Finding the pressure that gives Hf2TiNb2C5 (I4mm) the wanted mean nearest-neighbour distance

The question here is at which pressure the mean nearest-neighbour distance of Hf2TiNb2C5 (I4mm) reaches 2.1878 Å, within 0.0009 Å. I answer it with calculations using SCAN in VASP. The calculations can be set up at 0, 2, 4, 6 and 8 GPa, and at no other settings.

The first run, at 0 GPa, gives 2.2060 Å. So far the result is too high. It is known that pressure usually brings the atoms closer together. That points to 2 GPa as the next setting, and it gives 2.2012 Å. From the last two runs, a linear estimate gives 7.6 GPa. The closest setting available is 8 GPa, and it gives 2.1877 Å. That is close enough to the target of 2.1878 Å, and the search stops after three runs.